We have 8 crystals of space group P6_3mc. We want one with a mean nearest-neighbour distance of 1.957 Å, give or take 0.030 Å. Each candidate is calculated separately with CHGNet 0.3.0 in the chgnet package. Before any run, we have the mean atomic mass of each candidate. It is listed below.

```json
[
  {"candidate": "HgS", "mean atomic mass (u)": 116.33},
  {"candidate": "CdS", "mean atomic mass (u)": 72.23},
  {"candidate": "TiC", "mean atomic mass (u)": 29.94},
  {"candidate": "ZnSe", "mean atomic mass (u)": 72.18},
  {"candidate": "SiC", "mean atomic mass (u)": 20.05},
  {"candidate": "WSiC2", "mean atomic mass (u)": 58.99},
  {"candidate": "Ti3VO8", "mean atomic mass (u)": 26.88},
  {"candidate": "ZnS", "mean atomic mass (u)": 48.72}
]
```

We can lean on earlier results for crystals of space group P6_3mc. In those, the mean nearest-neighbour distance is mostly larger where the mean atomic mass is higher. So we pick candidates with that in mind.

We calculate ZnSe first and get 2.484 Å. Above target. We go to SiC, with its lower mean atomic mass of 20.05 u, and get 1.895 Å. Fit a line through the two latest results. It suggests a mean atomic mass of roughly 25.54 u. Among the rest, Ti3VO8 is closest with 26.88 u. That gives 1.958 Å. This meets 1.957 Å within the tolerance. So the search has found its crystal.